# Search over isotropic strain for a target pressure in MoS2 (3R-MoS2 type)

This record follows a search for the isotropic strain that brings the pressure of MoS2 (3R-MoS2 type) to 7.22 GPa, within 0.30 GPa. All runs used PBE+D3(BJ) in the unnamed plane-wave code. Keep in mind that runs exist for -2.53, -1.37, -1 and -0.45 % only.

Starting at -1.37 %, we obtain 3.50 GPa. Given that the value is too low and that compressing the lattice raises the pressure, the appropriate next setting is -2.53 %. It yields 7.03 GPa. This is within the tolerance, so the search stops here.